Using PET-OMat-S+D3(BJ) in UPET 0.3.1, we will search for the biaxial strain in the (001) plane at which the mean nearest-neighbour distance of RbYTeO (Pmm2) comes to 2.5328 Å, allowing a deviation of 0.0010 Å. Before you choose, check which settings are available. The calculations exist only for -2.25, -1.5, -0.75 and 0 %.

Our first try is at 0 %, and it gives 2.5465 Å. So far the value is too high. Since stretching a crystal usually moves its atoms apart, the next setting should lie on the side this points to, so we try -1.5 %. It gives 2.5322 Å. Here the result matches the target of 2.5328 Å within the tolerance, and the search ends. To hit 2.5328 Å exactly, interpolation between the runs points to a setting of about -1.437 %.